The task is to find, among 14 crystals that contain hafnium, one with a volume per atom of 14.794 Å³ ± 0.300 Å³. Candidates are calculated one after another with CHGNet 0.3.0 in the chgnet package.

The following table lists the candidates with their mean atomic mass, which is known beforehand.

| candidate | structure | mean atomic mass (u) |
|---|---|---|
| HfTi3O8 | C2/m | 37.51 |
| NaHf2FeO6 | Amm2 | 53.18 |
| HfMoSi | Pnma | 100.84 |
| HfCo | CsCl type | 118.71 |
| HfTiCrN3 | I4mm | 53.40 |
| HfVO4 | I-4m2 | 48.90 |
| HfVSiC | R3m | 67.38 |
| BaSrZrHfO6 | R-3m | 59.07 |
| BaSrHf2O6 | Fm-3m | 67.79 |
| HfPb | CsCl type | 192.84 |
| SrCaHf2O6 | P4/mmm | 58.07 |
| HfTi3O8 | C222 | 37.51 |
| ZrHfSi2 | P2_1/m | 81.47 |
| HfSnO4 | R-3m | 60.20 |

In earlier results for crystals that contain hafnium, those with a higher mean atomic mass mostly also had a larger volume per atom. This trend is used to decide which candidate to try next.

The first candidate is ZrHfSi2, with a volume per atom of 17.443 Å³. The result lies above the target, which points to a lower mean atomic mass. The next candidate is HfVO4, with 48.90 u, and it gives 12.912 Å³. A linear estimate from the last two results places the target near a mean atomic mass of 62.43 u. The closest remaining candidate is HfSnO4, with 60.20 u, which yields 11.114 Å³. With HfSnO4 the value moved away from the target, contrary to the rule of thumb. The mean atomic mass evidently does not decide everything, and the search goes on. Because the last result falls short of the target, BaSrHf2O6 is taken next for its higher mean atomic mass of 67.79 u. Its result is 14.548 Å³. The deviation is within the tolerance. The crystal sought has therefore been found after four runs.